The runs below search for the isotropic strain that gives Be2C (Fm-3m) a volume per atom of 6.60 Å³, allowing 0.04 Å³ either way. They were done with PBEsol in the unnamed code. The data set contains runs for -2.5, -2, -1.5, -0.5, 0, +0.5, +1, +2, +2.5 and +3 %, and for no other settings.

A first run is made at 0 %. It gives 6.67 Å³.
So far the value is too high. It is known that a stretched lattice has more volume per atom. This points to -0.5 % as the next setting, and the run there gives 6.58 Å³.
This meets the target of 6.60 Å³ within the tolerance. The search took two runs in total.
By interpolation between the runs, the setting that gives exactly 6.60 Å³ is about -0.389 %.